I need the biaxial strain in the (11-20) plane at which W4Mo3N7 (P-6m2) has a volume per atom of 9.906 Å³, with a tolerance of 0.030 Å³. To find it I ran PBEsol calculations in VASP at several settings. My runs are limited to -2.4, -1.2, 0, +1.2 and +2.4 %.

At 0 % the result is 10.043 Å³. The value so far is too high. Since stretching a crystal usually gives it more volume, I moved to -1.2 %, which gave 9.886 Å³. That is within tolerance, so I stopped there.